# GeS (single layer): matching a target band gap through the biaxial strain in its plane

The task was to find the biaxial strain in its plane that brought the band gap of GeS (single layer) to 3.25 eV, within 0.01 eV. Each run was a PBE0@PBE calculation done in GPAW. We did not relax the structures in this step. They had already been relaxed with r2SCAN. We could only run calculations at -2.4, -1.2, 0, +1.2 and +2.4 %, so we limited the search to these settings.

We started at +1.2 % and got 3.19 eV.

The value was below the target, but a single run did not show the direction to move in. We tried +2.4 % next and got 3.25 eV. This was within the tolerance, so the search stopped here.